Which of 10 crystals of three elements has a Sommerfeld coefficient of 1.306 mJ/(K²·mol of atoms), within 0.300 mJ/(K²·mol of atoms)? To find out, we calculate the Sommerfeld coefficient for one candidate after another with PBEsol+DMFT in w2dynamics. The crystal structures used here had been relaxed beforehand with r2SCAN. DMFT describes the paramagnet at 600 K.

Earlier calculations already give the quasiparticle mass enhancement of each candidate, as listed in the table below.

```json
[
  {"candidate": "Ti3GeC2 (P6_3/mmc)", "mass enhancement": 1.1},
  {"candidate": "AlGaRh2 (R-3m)", "mass enhancement": 1.1},
  {"candidate": "TiTaSi4 (Amm2)", "mass enhancement": 1.0},
  {"candidate": "BaNbO3 (P6_3/mmc)", "mass enhancement": 1.2},
  {"candidate": "ScFeCo (Imma)", "mass enhancement": 2.4},
  {"candidate": "Al2CoNi5 (I4/mmm)", "mass enhancement": 2.0},
  {"candidate": "Al2CoIr (Heusler)", "mass enhancement": 1.4},
  {"candidate": "Al4CoCu (C2/m)", "mass enhancement": 1.1},
  {"candidate": "Hf5TiTe6 (P-62m)", "mass enhancement": 1.1},
  {"candidate": "Ta3NbN5 (Cm)", "mass enhancement": 1.0}
]
```

Among crystals of three elements, a larger quasiparticle mass enhancement has mostly gone together with a larger Sommerfeld coefficient in earlier results. We use this to choose the next candidate.

1. A first calculation for Al4CoCu gives a Sommerfeld coefficient of 0.827 mJ/(K²·mol of atoms).
2. Below target. A candidate with a larger quasiparticle mass enhancement is taken: BaNbO3, quasiparticle mass enhancement = 1.2, giving 0.825 mJ/(K²·mol of atoms).
3. For BaNbO3 the result went away from the target despite its quasiparticle mass enhancement, a reminder that the rule of thumb is only rough. The search continues. Because the result is too low, we choose Al2CoIr next, whose quasiparticle mass enhancement of 1.4 is larger. Its value is 1.574 mJ/(K²·mol of atoms).

This crystal meets the tolerance, and the search closes after three runs.